Finding the thickness of a film with (100) faces that gives Cs2PdI6 (I4/mmm) a chosen band gap

For Cs2PdI6 (I4/mmm), the question is which thickness of a film with (100) faces brings the band gap to 0.688 eV, within 0.020 eV. Runs with r2SCAN in VASP settle it. For this question the available settings are 4.4, 8.9, 13.3 and 17.7 Å, and the answer must be drawn from among them.

We begin at 4.4 Å and obtain 1.128 eV. The first run used a setting at one end of the available range, and its value came out too high. Only the settings on one side of it therefore remain, and the next is 8.9 Å, which gives 1.060 eV. The last step went the right way but not far enough, so the next run is made further on, at 13.3 Å. It gives 0.724 eV. This is closer, but not yet close enough. Going further in the same direction, to 17.7 Å, we obtain 0.679 eV. The target of 0.688 eV is thus met within the tolerance, and the search ends.

Taken together, the runs just described form the sequence shown in the table below.

```
thickness (Å)  band gap (eV)
4.4                    1.128
8.9                    1.060
13.3                   0.724
17.7                   0.679
```